Question: which of 12 crystals that contain indium reaches a Young's modulus of 37 GPa, within 5 GPa? Candidates are taken one by one and calculated with MACE-MPA-0+D3(BJ) in MACE. The table below collects the mean nearest-neighbour distance for every candidate, as found in earlier calculations.

```
candidate    structure  mean nearest-neighbour distance (Å)
InSe          P6_3/mmc                                 2.66
ScZnInO4           R3m                                 2.04
Y2AlGaIn2N6         Pm                                 2.20
Sc2GaInO6          R-3                                 2.05
In2CdSnO6        P-3m1                                 2.13
InPO4         I4_1/amd                                 1.66
Ga2In8As8PN         C2                                 2.48
GaIn3As3P         Amm2                                 2.55
AlInSeS             Pm                                 2.47
ScAlGaInO6          Cm                                 1.91
In2CdO4         spinel                                 2.20
La4ScIn3O12        P-1                                 2.19
```

Earlier results for crystals that contain indium show that those with a larger mean nearest-neighbour distance mostly have a lower Young's modulus. This guides the choice of the next candidate. We start with In2CdO4. Its Young's modulus comes out as 119 GPa. Since the value lies above the target, we take InSe, whose mean nearest-neighbour distance is larger at 2.66 Å. Its result is 37 GPa. So this crystal meets the target 37 GPa, and no further candidates need to be checked.